At which biaxial strain in the (0001) plane does the mean nearest-neighbour distance of GaBAsP (P3m1) come to 2.136 Å, within 0.001 Å? This is answered with LDA in GPAW 26.7.0. The calculations cover only the settings -2.4, -1.6, -0.8 and 0 %.

At 0 %, the first run gives 2.142 Å. The result so far is too high. Since stretching a crystal usually moves its atoms apart, the next setting is -1.6 %. It gives 2.131 Å.

By a linear estimate from the last two runs, the target lies at about -0.87 %. The next run is at -0.8 %, the closest setting. It gives 2.136 Å. This result, 2.136 Å at -0.8 %, meets the target of 2.136 Å. The search needed three runs.